Objective: identify which of 11 crystals of four elements has a transverse speed of sound of 2.026 km/s, within 0.100 km/s. The transverse speed of sound is calculated for one candidate at a time with PET-OMat-S+D3(BJ) in UPET 0.3.1. Candidates and their known mean atomic mass:

```
candidate     structure  mean atomic mass (u)
ScAl2InN4        P4/mmm                  33.7
Ag2BiAsS4          C2/m                  78.5
Cd3HgTe3Se           Cm                 124.9
ScAlIn4N6            Pm                  51.3
Y2ScInN4           C2/m                  49.2
Y3Sc2InN6          P2/m                  46.3
Sc5GaInN7            Cm                  36.2
Mg3Zn3Te2Se4         Cm                  70.0
Cd3TeSeS           P3m1                  96.0
ScInCu2O4          R-3m                  43.9
YAgTeS             Pmm2                  89.1
```

Earlier results for crystals of four elements show that those with a higher mean atomic mass mostly have a lower transverse speed of sound. This guides the choice of candidates.

1. The search begins with ScAlIn4N6, which gives 3.742 km/s.
2. The value is too high. YAgTeS, with its higher mean atomic mass of 89.1 u, is calculated next and yields 2.093 km/s.

This crystal is the one sought, and the search ends.